The aim is to find the pressure at which ScCu2 (I4/mmm) has a density of 6.778 g/cm³, to within 0.040 g/cm³. Calculations were performed with PBEsol using GPAW. The search is restricted to the computed settings, namely 0, 5, 10 and 15 GPa.

The run at 10 GPa, the first of the series, gives 7.026 g/cm³.

As pressure raises the density, and the value obtained so far was too high, the search continued with 0 GPa. The result was 6.523 g/cm³.

A linear estimate from the last two results places the target near 5.1 GPa. The closest setting, 5 GPa, gives 6.790 g/cm³.

The result is close enough to 6.778 g/cm³, so no further runs are needed. The search took three runs.